### How to screen crystals that contain hafnium for a target formation energy

This search goes through 15 crystals that contain hafnium to find one with a formation energy of -2.96 eV/atom, within 0.10 eV/atom. The formation energy is calculated with PBEsol in Quantum ESPRESSO, one candidate at a time. Before we start, let's look at the mean nearest-neighbour distance of each candidate, as found in earlier calculations.

| candidate | structure | mean nearest-neighbour distance (Å) |
|---|---|---|
| HfTa3 | P-6m2 | 2.9123 |
| Ba3HfTiO7 | I4mm | 2.1938 |
| HfTiN | Cmmm | 2.1189 |
| Hf4NiPt3Ge4 | R3m | 2.5830 |
| HfAg3C | Pm-3m | 2.3248 |
| SrHf2PbO6 | P4/mmm | 2.2171 |
| HfTaW2Mo2 | Imm2 | 2.7760 |
| Zr2Hf4CS5 | Cm | 2.4308 |
| HfTiO4 | Pmmn | 1.9776 |
| BaSrHf2O6 | I-42m | 2.2014 |
| SrMgHfTiO6 | Pmm2 | 1.9928 |
| HfSnO4 | I4_1/amd | 1.9680 |
| ZrHfTi2O8 | Pmm2 | 1.9786 |
| Hf3Mo3CN5 | P2/m | 2.1420 |
| HfTiV2O8 | C222 | 1.9157 |

Since earlier results for crystals that contain hafnium show that a larger mean nearest-neighbour distance mostly comes with a higher formation energy, the mean nearest-neighbour distance gives us a hint about where to look.

We begin with HfTa3. Its calculated formation energy is 0.30 eV/atom.

Because the result is too high, we choose SrHf2PbO6, whose mean nearest-neighbour distance of 2.2171 Å is smaller. Its result is -3.00 eV/atom.

This crystal matches the target, which ends the search after two runs.